# A target lattice parameter a among crystals of space group P6/mmm that contain palladium

We search 9 crystals of space group P6/mmm that contain palladium for a lattice parameter a of 4.1821 Å, within 0.0100 Å. Candidates are calculated one by one with PBEsol in Quantum ESPRESSO 7.5. The table gives the known mean atomic mass of each candidate.

| candidate | mean atomic mass (u) |
|---|---|
| SrPd5 | 103.29 |
| LaPd5 | 111.83 |
| Li2Pd | 40.10 |
| NaLaPd10 | 102.18 |
| PdSn | 112.56 |
| BaPd5 | 111.57 |
| NaYPd10 | 98.01 |
| CaPd5 | 95.36 |
| La2Zn3Pd4Ge3 | 93.13 |

Earlier results for crystals of space group P6/mmm that contain palladium link the two properties: a higher mean atomic mass usually means a larger lattice parameter a. We use this to choose.

We start with SrPd5, which gives 5.3562 Å. The result exceeds the target, so a lower mean atomic mass is needed. La2Zn3Pd4Ge3 has 93.13 u and gives 5.3891 Å. La2Zn3Pd4Ge3 breaks the rule, since its result moved away from the target. The mean atomic mass alone does not decide. We continue. We need to come down, so we choose Li2Pd, whose mean atomic mass is lower, at 40.10 u. This gives 4.1796 Å. This crystal fits. No further candidate is needed.